A target mean nearest-neighbour distance of 2.3648 Å, with a tolerance of 0.0010 Å, is set for Si3Ge2 (Cm). The required biaxial strain in the (010) plane is located by calculations with CHGNet 0.3.0 in the chgnet package. Calculations can be carried out at -3, -2, -1 and 0 % and at no other settings.

A value of 2.3900 Å results from the initial run at 0 %. The value obtained so far is too high. Since stretching a crystal usually moves its atoms apart, -2 % was run next, and 2.3735 Å was obtained. By linear estimate, the target should be reached at about -3.1 %. The next run is therefore made at -3 %, which gives 2.3652 Å. This is within the tolerance, and the search ends after three runs.